### Strain along [111] under uniaxial stress as a handle on the mean nearest-neighbour distance of Si3SnC4 (P-43m)

The task is to find the strain along [111] under uniaxial stress that brings the mean nearest-neighbour distance of Si3SnC4 (P-43m) to 1.9470 Å, within 0.0004 Å, using PET-MAD-S 1.6 in UPET. The runs available to us cover -1, -0.5, 0, +0.5 and +1 %, and nothing in between.

Starting with 0 %, the result is 1.9450 Å. Here is the reasoning. The value is too low, and stretching a crystal usually moves its atoms apart. Following that, we pick +1 % and get 1.9469 Å. Here the result is inside the tolerance, and the search is done after two runs.